The question was at which biaxial strain in the (001) plane the mean nearest-neighbour distance of Sr2TiMnO6 (P4/mmm) reaches 2.062 Å, within 0.001 Å. We answered it with PBEsol calculations in CP2K. Calculations could be set up at -1.6, -0.8, 0, +0.8 and +1.6 % and at no other settings.

The first run, at 0 %, gave 2.068 Å. Because stretching a crystal usually moves its atoms apart and the last result was too high, the next setting followed directly: -1.6 %. Its run gave 2.056 Å. Drawing a straight line through the last two results put the target near -0.80 %. The closest setting we could use was -0.8 %. It gave 2.062 Å. This was within the tolerance, so the search ended after three runs.

For reference, all runs are given below in the order in which they were performed.

```
strain (%)  mean nearest-neighbour distance (Å)
0                                         2.068
-1.6                                      2.056
-0.8                                      2.062
```